Using GPAW 26.7.0 with LDA, we search for the biaxial strain in the (10-10) plane at which the band gap of Sn4SeS7 (R3m) equals 0.704 eV to within 0.010 eV. Keep in mind that runs are possible at -2.4, -1.6, -0.8 and 0 % and at no other settings.

We begin at -2.4 %, which gives 0.501 eV. Since the first run sat at an extreme setting and gave too low a value, only one direction is left to search. The next run used -0.8 %. It gave 0.638 eV. If we draw a straight line through the last two results, it meets the target near -0.03 %. We therefore run at 0 %, the closest available setting, and obtain 0.707 eV. This is within the tolerance, so the search ends here.